I am looking for a crystal among 13 crystals of space group Cm that contain nitrogen whose volume per atom is 13.7 Å³, within 0.2 Å³. Each candidate is calculated in turn with LDA in SIESTA 5.4.2. Here is the mean atomic mass of each candidate, known beforehand.

```
candidate     mean atomic mass (u)
Al2B2PN3                      18.6
Al2B2SbN3                     29.9
ZnGe2SnN4                     48.2
AlIn3N4                       53.4
GaIn3N4                       58.8
GaAlN2                        31.2
Y3Ga2In3N8                    53.9
GaIn5N6                       60.7
Ta5NbN3                      115.5
NaLiSi2Ge2N6                  26.3
HfSi3Ge2N8                    37.1
GaIn5As5N                     86.0
Y3Sc2Al3N8                    34.4
```

For crystals of space group Cm that contain nitrogen, those whose mean atomic mass is higher have mostly had a volume per atom that is larger as well, according to earlier results. That guides which candidate comes next. First candidate: ZnGe2SnN4, with a volume per atom of 13.1 Å³. That is too low, so the next candidate should have a higher mean atomic mass: AlIn3N4, with 53.4 u. It gives 13.8 Å³. The target is met by AlIn3N4, with 13.8 Å³, after two runs in all.